This search determined the biaxial strain in the (010) plane at which the band gap of AlIn3AsP3 (Cm) equalled 1.20 eV within 0.02 eV, using r2SCAN+D3(BJ) in the unnamed plane-wave code. Structural relaxation had been carried out earlier with a different method, r2SCAN. The available settings were limited to -1.2, 0, +1.2 and +2.4 %, and no runs were made at other values.

A first calculation at 0 % yielded 1.39 eV. The result exceeded the target, but one run alone did not indicate the direction. A second run at +2.4 % gave 0.98 eV. The straight line through the two most recent results crossed the target near +1.1 %. At +1.2 %, the nearest available setting, the result was 1.19 eV. The result lay within the tolerance around the target of 1.20 eV, so no further run was made.